### Adjusting the strain along [11-20] under uniaxial stress to reach a target transverse strain in TiSi5C6 (P3m1)

I looked for the strain along [11-20] under uniaxial stress at which TiSi5C6 (P3m1) has a transverse strain of 0.11 %, allowing 0.02 % either way, using PET-OMat-S in UPET. Only the settings -1, -0.5, +0.5 and +1 % can be run, and no values in between.

The first run, at -1 %, gave 0.17 %. It is known that a crystal that is stretched in one direction usually shrinks across it. As the value was too high, the next run used +0.5 %, and the result was -0.09 %. A linear estimate from the last two runs places the target at about -0.65 %. I ran the nearest available setting, -0.5 %, and obtained 0.08 %. I was not able to find a setting that reaches the target. The results for -1 % and -0.5 %, which are adjacent among the available settings, bracket 0.11 % without either being within the tolerance. The closest result is that of -0.5 %, 0.08 %. On a straight line between the two, the target would be reached at about -0.67 %.